The question here is at which share of Rh replaced by Au the bulk modulus of MgRh (CsCl type) reaches 118 GPa, within 1 GPa. It is answered with PBEsol calculations in VASP. Calculations for this entry are available only at 0, 25, 50 and 100 %.

Starting at 25 %, the calculation gives 122 GPa. The result is above what is sought. To learn which way the setting should change, a second calculation is done at 50 %, which gives 116 GPa. No available setting reaches the target of 118 GPa within the tolerance. It falls between the results of the neighbours 25 % and 50 %, of which 50 %, with 116 GPa, is the closer. Joining the two results with a straight line puts the target at approximately 42 %.